## Adjusting biaxial strain in the (0001) plane to reach a target volume per atom in TaNb5C6 (R32)

Calculations at the PBEsol level in VASP 6.6.1 are used here to find at which biaxial strain in the (0001) plane the volume per atom of TaNb5C6 (R32) equals 12.58 Å³, within 0.02 Å³. For now, the runs are limited to the settings -1.5, -1, -0.5 and 0 %.

At −0.5 %, the first result is 12.80 Å³.

The value so far is too high. Because stretching a crystal usually gives it more volume, the next run uses −1 %, which gives 12.69 Å³.

Next, −1.5 % is chosen as the setting nearest to −1.50 %, where a straight line through the last two runs meets the target. It gives 12.59 Å³.

That is close enough to 12.58 Å³, and the search stops after three runs.